The band gap of GeBi2Te4 (single layer) is to be brought to 0.74 eV, with a tolerance of 0.01 eV, by varying the biaxial strain in its plane. All values are obtained from r2SCAN calculations in VASP. The calculations were performed on structures previously relaxed with PBEsol. Calculations can be carried out at the following settings only: -0.5, 0, +0.5 and +1 %.

First, the calculation is carried out at 0 %. The result is 0.69 eV. The value falls short of the target, but one run does not show which way to go. A further run at −0.5 % is made, and 0.74 eV is obtained. Since this lies within the tolerance, no further run is needed.